The aim is to find the strain along [1-100] under uniaxial stress at which the density of CsMnCl3 (R-3m) comes to 3.66 g/cm³, within 0.01 g/cm³, using PBEsol calculations in VASP 6.6.1. The accessible settings are limited to -3, -1.5, 0, +1.5 and +3 %, and no intermediate values can be run.

The search starts at 0 %, which gives 3.63 g/cm³. Because stretching a crystal usually lowers its density, a value that is too low indicates which side to search next. The choice is −1.5 %, giving 3.66 g/cm³. This meets the target of 3.66 g/cm³ within the tolerance, and no further runs are needed after two runs.